We seek, among 8 crystals that contain sodium, one with an effective electron mass of 0.46 mₑ (tolerance 0.01 mₑ). Candidates are calculated one by one with LDA in Elk. All structures were first relaxed using PBEsol.

We begin with the band gap of each candidate, known from earlier calculations.

```
candidate  structure  band gap (eV)
NaH        rock salt            3.4
Na6BrClO2      Fm-3m            1.9
Na2HCl          R-3m            3.7
NaI        rock salt            3.4
KNaTe         P4/nmm            1.8
Na3BrO         Pm-3m            1.8
Na3ClO         Pm-3m            2.0
NaHfCuN2       P-4m2            0.4
```

For crystals that contain sodium, earlier results show the effective electron mass is mostly larger where the band gap is larger. That points the way. We begin with KNaTe, which gives 0.21 mₑ. Too low, so Na2HCl is tried next, with its larger band gap of 3.7 eV. Result: 0.50 mₑ. Too high. We therefore take NaH, whose band gap is smaller (3.4 eV), and obtain 0.45 mₑ. That matches the target within the tolerance, and the search is complete after three runs.